### Finding the pressure that gives BaSrZr2O6 (R3m) a chosen change in volume per atom

We want the change in volume per atom of BaSrZr2O6 (R3m) to come to -2.88 %, give or take 0.30 %, by changing the pressure. Each run is a calculation with PBEsol in the unnamed plane-wave code. Only the following settings are available for runs: 5, 10, 15 and 20 GPa.

The first run, at 15 GPa, gives -7.63 %. The first value lies below the target. To learn which way to move, we add a run at 10 GPa, giving -5.47 %. A straight line through the last two runs reaches the target at about 4.0 GPa. The nearest available setting is 5 GPa, which gives -2.94 %. Since this is within the tolerance, the search is finished after three runs.